# Screening crystals that contain sodium for a given maximum zone-centre phonon frequency without LO shift

Among 11 crystals that contain sodium, a crystal is sought whose maximum zone-centre phonon frequency without LO shift is 459.34 cm⁻¹ ± 10.00 cm⁻¹. Candidates are calculated one by one with PBEsol in VASP. Known volume per atom of the candidates (earlier calculations):

| candidate | volume per atom (Å³) |
|---|---|
| NaSrHg2 (Heusler) | 27.510 |
| Na2S (P6_3/mmc) | 19.934 |
| BaNa2SiSe4 (I-42m) | 27.405 |
| K2NaGaAs2 (Ibam) | 26.988 |
| NaSn2 (I4/mmm) | 26.939 |
| NaCd (Pmmn) | 24.085 |
| NaScTe2 (I4/mcm) | 29.776 |
| Na2ScInO4 (P-3m1) | 14.655 |
| NaYF4 (R-3m) | 13.739 |
| Na2Zn2SeC (P4mm) | 17.488 |
| Na2Li2SO (R-3m) | 15.978 |

Among crystals that contain sodium, a larger volume per atom has in earlier results mostly gone with a lower maximum zone-centre phonon frequency without LO shift. The choice of candidates follows this rule.

1. BaNa2SiSe4 is calculated first. Its maximum zone-centre phonon frequency without LO shift is 401.88 cm⁻¹.
2. The value is below the target, which calls for a smaller volume per atom. NaCd, at 24.085 Å³, gives 204.83 cm⁻¹.
3. The result for NaCd runs counter to the expected trend and moves away from the target, which shows that more than the volume per atom is involved. Further candidates are calculated. Since the value lies below the target, NaYF4 is chosen for its smaller volume per atom of 13.739 Å³. It yields 453.98 cm⁻¹.

The tolerance is met, and this crystal is the one looked for. The search took three runs.